Which of 12 crystals of space group Pm that contain phosphorus has a minimum optical phonon frequency of 74.30 cm⁻¹, within 4.00 cm⁻¹? To answer this, the minimum optical phonon frequency is computed for each candidate in turn, with PBE in VASP 6.6.1. The candidates and their known mean atomic mass are listed below.

| candidate | mean atomic mass (u) |
|---|---|
| Al3BP2N2 | 22.71 |
| Al2Ga3InP6 | 46.98 |
| Ga4SbAsP2 | 67.19 |
| Al2AsP | 39.96 |
| Al3GaP2N2 | 30.08 |
| Al2Ga2P3N | 37.54 |
| Al3InP2N2 | 35.72 |
| Al4PN3 | 22.62 |
| Al3InAs2P2 | 50.94 |
| In4SbAsP2 | 89.74 |
| In4As2PN | 81.76 |
| Al3GaAs2P2 | 45.31 |

Earlier results for crystals of space group Pm that contain phosphorus show that a higher mean atomic mass mostly goes with a lower minimum optical phonon frequency. This tendency guided the choice of candidates.

For the first candidate, Al3InP2N2, the minimum optical phonon frequency comes out as 81.76 cm⁻¹.

To lower the result, a candidate with a higher mean atomic mass is selected: Al2AsP (39.96 u), giving 72.43 cm⁻¹.

As the result lies within the tolerance, the search ended with this crystal.